## Which of the crystals that contain copper has the wanted minimum direct gap

Which of 13 crystals that contain copper comes to a minimum direct gap of 0.412 eV, within 0.040 eV, is found by calculating the candidates one after another with PW91 in GPAW 26.7.0. Before these calculations, each structure was relaxed with another method, PBE. The mean atomic mass needs no new calculation, since it is known for every candidate. Here it is.

```
candidate  structure  mean atomic mass (u)
BaCu2PI         I4mm                    84
InCuO2        Pna2_1                    53
AlInCu2O4      P-3m1                    42
InCuO2          R-3m                    53
GaCuO2      P6_3/mmc                    41
ScInCu2O4      P-3m1                    44
Cu4SeS          Amm2                    61
GaCuW2O8          P2                    52
KNbCu2Se4       Ama2                    72
CuAgBr2         P3m1                    83
CuAgS           Pnma                    68
ScCuS2          P3m1                    43
CuP2          P2_1/c                    42
```

Among crystals that contain copper, a higher mean atomic mass has mostly gone together with a smaller minimum direct gap in earlier results, and the search makes use of this. Starting with GaCuO2, we find a minimum direct gap of 1.471 eV. To bring the value down toward the target, we take CuAgBr2, with a higher mean atomic mass of 83 u. Its result is 0.386 eV. The value now falls within the accepted range around the target, so this is the crystal the search was after.